Finding the strain along [100] under uniaxial stress that gives SrHfAl2O6 (Imm2) a wanted minimum direct gap

Using LDA in SIESTA, the minimum direct gap of SrHfAl2O6 (Imm2) is calculated at several values of the strain along [100] under uniaxial stress until it comes to 3.92 eV, within 0.01 eV. These values rest on structures relaxed earlier with PBE. Only the following settings can be run: -4.5, -3, -1.5 and 0 %.

Run 1 is at 0 %. It gives 3.88 eV. Next run: -3 %, which gives 3.95 eV. It was chosen because the first run used a setting at one end of the range and gave too low a value, so all remaining candidates lie on one side. The linear estimate from the last two runs is about -1.7 %. The nearest setting that can be used is -1.5 %. It gives 3.92 eV. The result falls within the tolerance. No further runs are needed.

The following table sets out each of these runs in the order in which it was made.

```
strain (%)	minimum direct gap (eV)
0	3.88
-3	3.95
-1.5	3.92
```